This search goes through 11 crystals that contain scandium to find one with a volume per atom of 19.77 Å³ within 0.60 Å³. Candidates are calculated one by one using rev-vdW-DF2 in CP2K. We already know the mean atomic mass of all candidates. Here it is:

```json
[
  {"candidate": "Sc4Se3S", "structure": "Pm-3m", "mean atomic mass (u)": 56.1},
  {"candidate": "ScPd2Sn", "structure": "Heusler", "mean atomic mass (u)": 94.1},
  {"candidate": "NaLiSc2Se4", "structure": "P4/mmm", "mean atomic mass (u)": 54.5},
  {"candidate": "ScNbTe2Se2", "structure": "P-6m2", "mean atomic mass (u)": 91.8},
  {"candidate": "ScInN2", "structure": "I-42d", "mean atomic mass (u)": 46.9},
  {"candidate": "ScAl8Cu4", "structure": "I4/mmm", "mean atomic mass (u)": 39.6},
  {"candidate": "ScN", "structure": "rock salt", "mean atomic mass (u)": 29.5},
  {"candidate": "Sc2Hf2CuAg3", "structure": "I4mm", "mean atomic mass (u)": 104.3},
  {"candidate": "Sc3Al2InN6", "structure": "P31m", "mean atomic mass (u)": 32.3},
  {"candidate": "ScN", "structure": "NiAs type", "mean atomic mass (u)": 29.5},
  {"candidate": "ScGeSnSbSe5", "structure": "P3m1", "mean atomic mass (u)": 83.7}
]
```

Earlier results for crystals that contain scandium show that those with a higher mean atomic mass mostly have a larger volume per atom. We use this to guide the choice. The search begins with ScN (rock salt). Its volume per atom is 11.36 Å³. That is too low, so we move to a crystal with a higher mean atomic mass: ScNbTe2Se2, at 91.8 u. It gives 26.46 Å³. From a straight line through the last two results, the target should sit at a mean atomic mass of about 64.2 u. Sc4Se3S, with 56.1 u, is the nearest remaining candidate and gives 19.58 Å³. This crystal meets the target of 19.77 Å³ within the tolerance, so we stop after three runs.